### Si3GeO8 (Cmmm): finding the biaxial strain in the (001) plane that gives the wanted minimum optical phonon frequency

The minimum optical phonon frequency of Si3GeO8 (Cmmm) should come to 200 cm⁻¹ (tolerance 1 cm⁻¹). The biaxial strain in the (001) plane is varied, and each setting is calculated with PBEsol in VASP. Runs can be done only at -1.6, -0.8, 0, +0.8 and +1.6 %.

First run at -0.8 %: 197 cm⁻¹. With the value below target, the next run goes to 0 % to see the trend. It gives 200 cm⁻¹. Close enough to 200 cm⁻¹. Stopped after two runs.